The share of Al replaced by In is to be found at which Al2HgTe4 (I-4) has a density of 5.91 g/cm³, within 0.04 g/cm³. Calculations are done with PBEsol in VASP 6.6.1. No settings other than 0, 25, 50, 75 and 100 % are available for runs.

The search begins at 50 %, which gives 6.15 g/cm³. This lies above the target. For a second point, the run at 0 % gives 5.73 g/cm³. A linear estimate from the last two runs puts the target near 21 %. The closest setting available is 25 %, which gives 5.89 g/cm³. This is within the tolerance of the target, and the search ends.

For reference, the runs are tabulated below in the order in which they were made.

```
share replaced (%)	density (g/cm³)
50	6.15
0	5.73
25	5.89
```